To find which of 14 crystals with the cubic perovskite structure reaches an elastic constant C11 of 138.5 GPa within 3.0 GPa, the elastic constant C11 is calculated for one candidate after another with r2SCAN in GPAW 26.7.0.

From earlier calculations, the formation energy values are as follows.

```
candidate  formation energy (eV/atom)
KPbCl3                        -1.6362
CsPbCl3                       -1.7652
TlPbI3                        -0.7549
CsSnBr3                       -1.4799
CsSnI3                        -1.1959
CsGeI3                        -1.0585
CsPbBr3                       -1.5960
BaTiSe3                       -1.6609
CsPbI3                        -1.3182
CsCdI3                        -1.2813
KPbBr3                        -1.4652
BaTiS3                        -1.9102
RbPbI3                        -1.2442
CsGeBr3                       -1.3497
```

For crystals with the cubic perovskite structure, previous results link a higher formation energy to a lower elastic constant C11 in most cases, which informs the next choice.

The search starts with CsPbBr3, which gives 49.9 GPa. The value is below the target, so BaTiS3 comes next. Its formation energy, -1.9102 eV/atom, is lower, and its result is 137.5 GPa. This crystal meets the criterion, so no further candidates are checked.